This section determines the pressure that brings the volume per atom of GaB2PN2 (Cm) to 10.5 Å³ within 0.1 Å³. The calculations use rev-vdW-DF2 in VASP 6.6.1. We can run the calculation only at 0, 5, 10 and 15 GPa.

A first calculation at 0 GPa returns 12.9 Å³. So far the value is too high. Given that pressure lowers the volume per atom, the search turns to 5 GPa, where the calculation yields 11.7 Å³. A linear estimate from the last two runs places the target near 10.0 GPa. We run at 10 GPa, the closest available setting, and obtain 11.0 Å³. Drawing a straight line through the last two results, we expect the target at about 13.6 GPa. The nearest setting we can use is 15 GPa, which yields 10.5 Å³. The result is close enough to the target of 10.5 Å³, so no further run is needed.